**Matching a target band gap within crystals of two elements**

Among 12 crystals of two elements, we look for a band gap of 3.037 eV within 0.200 eV, running DD-PBE0 calculations in VASP for one candidate at a time. All structures have already been relaxed with r2SCAN, and we use them as they are. Below, we list the mean atomic mass of each candidate, available before the search.

| candidate | mean atomic mass (u) |
|---|---|
| BaH2 (Pnma) | 46.4 |
| TeO2 (P2_12_12_1) | 53.2 |
| SnO2 (rutile) | 50.2 |
| BeO (P4_2/mnm) | 12.5 |
| MgO (P4_2/mnm) | 20.2 |
| SeO2 (P2_12_12_1) | 37.0 |
| TiO2 (I4_1/amd) | 26.6 |
| NaN3 (C2/m) | 16.3 |
| ZnS (zinc blende) | 48.7 |
| Na3P (ReO3 type) | 25.0 |
| GaSb (zinc blende) | 95.7 |
| BP (zinc blende) | 20.9 |

Among crystals of two elements, a higher mean atomic mass mostly goes with a smaller band gap, according to earlier results. The search uses this to pick candidates. First we calculate ZnS and obtain 3.393 eV. Too high. We therefore turn to SnO2, whose mean atomic mass is higher at 50.2 u, and obtain 3.177 eV. This is the crystal in question, and the search ends after two runs.